**Searching for a wanted volume per atom across crystals of space group P6/mmm**

Which of these 11 crystals of space group P6/mmm has a volume per atom of 16.32 Å³, to within 0.40 Å³? To find out, we calculate the volume per atom for one candidate at a time, using BLYP+D3(BJ) in VASP.

Before we start, it helps to look at the known mean atomic mass of each candidate, listed below.

```
candidate  mean atomic mass (u)
Mo                        95.95
HfB2                      66.70
MgB2                      15.31
C                         12.01
YbRu3B2                   82.98
YbSi2                     76.41
Ti                        47.87
Ge                        72.63
Cu2Te                     84.90
TiB2                      23.16
ZrB2                      37.61
```

When we choose among the candidates, a pattern from earlier results helps. In crystals of space group P6/mmm, those with a higher mean atomic mass mostly also have a larger volume per atom. We begin the search with YbRu3B2. The result is 12.92 Å³. Too low. So the next pick has a higher mean atomic mass. Mo, with 95.95 u, gives 16.31 Å³. This lies close enough to 16.32 Å³, so the search ends with this crystal after two runs.